A wanted volume per atom for Si3GeO8 (C2), reached by changing the strain along [010] under uniaxial stress

At which strain along [010] under uniaxial stress does the volume per atom of Si3GeO8 (C2) come to 14.57 Å³? The tolerance is 0.01 Å³. Runs are done with PBEsol in VASP. Calculations can be done for -1.5, -1, -0.5 and 0 % and for no other settings.

At −1 %, the first calculation gives 14.64 Å³. The value so far is too high. It is known that stretching a crystal usually gives it more volume. So the next setting is −1.5 %. It gives 14.57 Å³. Done. −1.5 %, with 14.57 Å³. Total: two runs.